Finding the biaxial strain in the (100) plane at which LiAgBrCl (P4/mmm) reaches a target density

The question is at which biaxial strain in the (100) plane the density of LiAgBrCl (P4/mmm) reaches 4.444 g/cm³, within 0.009 g/cm³. We answer it with PBE calculations in VASP 6.6.1. The available runs are at -2.4, -1.2, 0, +1.2 and +2.4 % only.

The first run, at −1.2 %, gives 4.404 g/cm³.

So far the result is too low. The physics helps here: stretching a crystal usually lowers its density. Following that, we run −2.4 % and obtain 4.447 g/cm³.

The result matches 4.444 g/cm³ within the tolerance, which ends the search after two runs.

If we interpolate, the exact value 4.444 g/cm³ falls at roughly −2.32 %.